## A target shear modulus for GaAlAs2 (P-4m2) and the share of As replaced by P that yields it

We vary the share of As replaced by P for GaAlAs2 (P-4m2). The goal is a shear modulus of 42.07 GPa, within 0.40 GPa. The calculations use PBE in the unnamed code. The calculations can be done only at 0, 25, 50, 75 and 100 %.

A first run at 75 % gives 46.62 GPa. Too high so far. A single run cannot show the direction. We therefore try 50 %, which gives 44.44 GPa. Draw a straight line through the last two results. It meets the target near 23 %. The closest setting we can use is 25 %, which gives 42.30 GPa. This value is close enough to the target. No further runs are needed.